### Biaxial strain in the (001) plane and the effective hole mass of HfGeO4 (Cmmm)

At which biaxial strain in the (001) plane does the effective hole mass of HfGeO4 (Cmmm) reach 1.71 mₑ, within 0.01 mₑ? PBE calculations in GPAW answer this. All crystal structures are those relaxed with LDA before the present runs. The entries for this crystal cover -1, 0, +1 and +2 % and no other settings.

At 0 %, the starting point, the result is 1.67 mₑ. Below target, direction unknown: a run at +2 % gives 1.79 mₑ.

Drawing a straight line through the last two runs puts the target near +0.7 %. The closest available setting is +1 %, which gives 1.72 mₑ. This satisfies the tolerance. No more settings are tried.